## Candidates among crystals that contain zinc for a required elastic constant C13

Among 11 crystals that contain zinc, a crystal with an elastic constant C13 of 51.0 GPa (tolerance 2.0 GPa) is sought. Candidates are calculated one after the other with LDA using CP2K.

In the following table, the volume per atom known from earlier calculations is shown for each candidate.

```json
[
  {"candidate": "ZnPbTe2", "structure": "P6_3mc", "volume per atom (Å³)": 32.7},
  {"candidate": "Zn2HgSeS2", "structure": "P3m1", "volume per atom (Å³)": 21.7},
  {"candidate": "ZnSnSe2", "structure": "R3m", "volume per atom (Å³)": 25.6},
  {"candidate": "ZnSeO4", "structure": "I4_1/a", "volume per atom (Å³)": 11.4},
  {"candidate": "ZnSe", "structure": "wurtzite", "volume per atom (Å³)": 21.8},
  {"candidate": "ZnGeTe2", "structure": "R-3m", "volume per atom (Å³)": 23.7},
  {"candidate": "ZnHgS2", "structure": "P6_3mc", "volume per atom (Å³)": 21.5},
  {"candidate": "HgZnTe2", "structure": "P6_3mc", "volume per atom (Å³)": 30.5},
  {"candidate": "Zn2TeSe", "structure": "P-4m2", "volume per atom (Å³)": 24.5},
  {"candidate": "Zn2SiGeP4", "structure": "I-4", "volume per atom (Å³)": 18.7},
  {"candidate": "ZnO", "structure": "wurtzite", "volume per atom (Å³)": 11.5}
]
```

Earlier results for crystals that contain zinc show that a larger volume per atom mostly goes with a lower elastic constant C13. This is used to guide the choice of candidates.

1. The first crystal calculated is Zn2SiGeP4, with an elastic constant C13 of 67.5 GPa.
2. The value exceeds the target. Next, Zn2HgSeS2 is chosen for its larger volume per atom (21.7 Å³), and 50.2 GPa is obtained.

The search is ended here, since this crystal is the one sought. It was found after two runs.